We look for the biaxial strain in the (001) plane that brings the minimum direct gap of Ba2ZrTiO6 (Fm-3m) to 2.78 eV, allowing a deviation of 0.01 eV. The runs are SCAN calculations carried out in VASP 6.6.1. Here the available settings are 0, +0.5, +1 and +1.5 %, and results exist for no others.

The search opens with a run at 0 %, which gives 2.82 eV. We started at one end of the available settings, and the value there is too high. Only the settings on the opposite side can help, so the next run uses +0.5 % and yields 2.78 eV. The search is finished after two runs, since 2.78 eV at +0.5 % meets the target of 2.78 eV.